**Screening crystals that contain indium for a crystal with a given band gap**

To find a crystal among 9 crystals that contain indium whose band gap is 0.63 eV, within 0.03 eV, we run LDA calculations in CP2K 2026.2 for one candidate at a time. The crystal structures had been relaxed beforehand with r2SCAN. For each candidate, the mean atomic mass is known in advance, as listed here.

```
candidate,structure,mean atomic mass (u)
In4SbP3,P-43m,84.2
AlIn2Cu3O6,C2/m,45.3
InBSbAs,Pmm2,80.6
In3P2N,P3m1,70.1
ScAl2InN4,P3m1,33.7
GaIn5P6,P3m1,69.1
AlGa2In2Sb5,I-4m2,100.5
Ga3In3Sb2As2P2,Pmm2,84.1
ScGaIn2N4,C2/m,50.0
```

In earlier results for crystals that contain indium, the mean atomic mass and the band gap mostly move in opposite directions, those with a higher mean atomic mass having a smaller band gap. We follow this trend in choosing.

For In3P2N, the first candidate, the result is 0.00 eV.

That falls short, so a crystal with a lower mean atomic mass is next. For ScGaIn2N4, with a mean atomic mass of 50.0 u, we find 0.81 eV.

The result is too high. Following the rule of thumb, we pick GaIn5P6, which has a higher mean atomic mass of 69.1 u, and obtain 0.25 eV.

A search of this kind can end without a result, and this one did. The rule that steered the search, together with the values already obtained, places the wanted mean atomic mass between 50.0 u and 69.1 u. None of the remaining candidates lies in that interval, and the closest result, 0.81 eV, belonged to ScGaIn2N4.